Sought here is the strain along [001] under uniaxial stress that gives NbP (I4_1md) a mean nearest-neighbour distance of 2.535 Å within 0.001 Å. The values come from PBEsol in CP2K. Sampling is restricted to -2, -1, 0, +1 and +2 %, with nothing in between.

The search begins at 0 %, with a result of 2.529 Å. Next is +2 %, chosen because stretching a crystal usually moves its atoms apart and the value so far is too low. It gives 2.537 Å. Since 0 % and +2 % bracket the target, +1 % is tried next and yields 2.534 Å. The target of 2.535 Å is met within the tolerance, and the search is complete after three runs. Between the runs, an interpolation places exactly 2.535 Å at about +1.33 %.